### Which biaxial strain in the (110) plane gives BAs (zinc blende) the mean nearest-neighbour distance we want?

The task is to find the biaxial strain in the (110) plane at which BAs (zinc blende) has a mean nearest-neighbour distance of 2.039 Å, within 0.001 Å. I use GFN1-xTB in tblite for the calculations. You can choose among -1, 0, +1 and +2 %, since these are the settings at which runs can be done.

I begin with +2 %, which yields 2.052 Å.

The current result is too high. I use the fact that stretching a crystal usually moves its atoms apart to choose the side, and run 0 %. The result is 2.039 Å.

The result lies within the tolerance, so I am done after two runs.